**Search over strain along [0001] under uniaxial stress for a chosen minimum optical phonon frequency of Si (R-3)**

For Si (R-3), the strain along [0001] under uniaxial stress is sought at which the minimum optical phonon frequency comes to 127.5 cm⁻¹ (within 0.5 cm⁻¹). Calculations with Stillinger-Weber in LAMMPS were used for this. Calculations can be carried out at -1, -0.5, 0, +0.5 and +1 % only.

A first calculation was made at +1 %, giving 116.6 cm⁻¹. A result that is too low at the edge of the range leaves only one direction open. Accordingly, 0 % was chosen next, giving 122.1 cm⁻¹. A straight line through the last two runs reaches the target at about -0.98 %. The nearest available setting is -1 %, which gives 127.3 cm⁻¹. That lies within the tolerance, and no further runs were needed.